The task is to find which of 9 crystals of space group Cm has an effective hole mass of 0.288 mₑ, within 0.020 mₑ. The effective hole mass is calculated for one candidate at a time with r2SCAN+rVV10 in VASP. The calculations were performed on structures previously relaxed with PBE+D3(BJ).

Values of minimum direct gap for each candidate, from earlier calculations, are listed below.

| candidate | minimum direct gap (eV) |
|---|---|
| In3TeSeS | 0.69 |
| Mo4SeS7 | 1.51 |
| Mo2Se3S | 1.40 |
| Ga6Se5S | 1.31 |
| Al6Se5S | 1.82 |
| Hf2Se3S | 0.72 |
| In6Se5S | 0.77 |
| W2Mo2SeS7 | 1.43 |
| WMoSeS3 | 1.44 |

The selection uses a trend from earlier results for crystals of space group Cm: where the minimum direct gap is larger, the effective hole mass is mostly larger. The search starts with In3TeSeS, which gives 0.235 mₑ. The result falls short of the target. The next candidate has a larger minimum direct gap: In6Se5S (0.77 eV), which gives 0.203 mₑ. For In6Se5S, the value shifted in the wrong direction. The minimum direct gap therefore does not determine the result alone, and further candidates are needed. Since the value is below the target, Ga6Se5S is chosen next for its larger minimum direct gap of 1.31 eV. It yields 0.283 mₑ. The result matches the target, which identifies this crystal as the one sought and ends the search.